# Finding the pressure that gives TaAlGe2O6 (Fm-3m) its target mean nearest-neighbour distance

We want the pressure at which the mean nearest-neighbour distance of TaAlGe2O6 (Fm-3m) comes to 2.005 Å, give or take 0.001 Å. Calculations with LDA in GPAW should tell us. The settings available for runs are 0, 2, 4, 6 and 8 GPa, and only those.

The first run, at 0 GPa, gives 2.026 Å. So far the result is too high. We know that pressure usually brings the atoms closer together, so that points to 2 GPa as the next setting. It gives 2.019 Å. A linear estimate from the last two points puts the target near 6.0 GPa, so we run the closest setting, 6 GPa, and get 2.005 Å. The search ends here, since this is within the tolerance. Total: three runs.